This memo sets out a search for the volume per atom giving Re (diamond) a pressure of 16 GPa within 2 GPa, using PBEsol calculations in VASP 6.6.1. Runs are limited to 20.142, 21.018, 21.881, 22.769 and 24.521 Å³, and no intermediate settings are available.

At 24.521 Å³ the result is −18 GPa. The value so far is too low. Since a smaller volume means a higher pressure, the next setting is 22.769 Å³, on the side this indicates. It gives −9 GPa. The step helped but did not go far enough. The next run, at 21.881 Å³, gives −2 GPa. The last two runs, joined by a straight line, point to about 19.60 Å³. The run at 20.142 Å³, the nearest available, gives 16 GPa. That is close enough to the target, and the search stops at this point.